**Target volume per atom: a search among crystals that contain potassium**

We are looking among 11 crystals that contain potassium for one with a volume per atom of 14.68 Å³, give or take 1.00 Å³. Candidates are calculated one by one with SevenNet-0 in SevenNet. The table gives the mean atomic mass of each candidate, which is known in advance.

| candidate | mean atomic mass (u) |
|---|---|
| K3LaI6 (Fm-3m) | 101.8 |
| KMnCuN2 (P-4m2) | 37.1 |
| KTi2BiO6 (I-42m) | 44.0 |
| K2PtC2 (P-3m1) | 59.5 |
| K2TaNbO6 (Fm-3m) | 44.8 |
| K3PtO2 (P4_2/mnm) | 57.4 |
| KNbO3 (R3m) | 36.0 |
| K2Ga2TeSO2 (Pmm2) | 51.2 |
| KLaZr2O6 (P4/mmm) | 45.6 |
| KLaTi2O6 (Amm2) | 37.0 |
| KBa4Bi3O (I4/mcm) | 136.8 |

Within crystals that contain potassium, the volume per atom is mostly larger when the mean atomic mass is higher, based on earlier results. We lean on that here.

1. Our first run is on K2TaNbO6, which gives 13.22 Å³.
2. Since the value is too low, we try KLaZr2O6, which has a higher mean atomic mass of 45.6 u. Result: 14.59 Å³.

The search is done, since this crystal is the match. Total: two runs.